Target band gap of HfSnO4 (Pmma): determination of the required biaxial strain in the (100) plane

The biaxial strain in the (100) plane at which the band gap of HfSnO4 (Pmma) reaches 2.90 eV within 0.02 eV is sought. It is determined by PBEsol calculations with the unnamed plane-wave code. Calculations can be carried out only at -4.5, -3, -1.5 and 0 %.

At -1.5 %, a value of 3.03 eV is obtained. Too high. A second run at -3 % is needed to establish the direction and gives 3.13 eV. A straight line through the last two runs reaches the target at about +0.4 %. The nearest available setting is 0 %, which gives 2.89 eV. The target of 2.90 eV is thus met within the tolerance, and the search is concluded after three runs.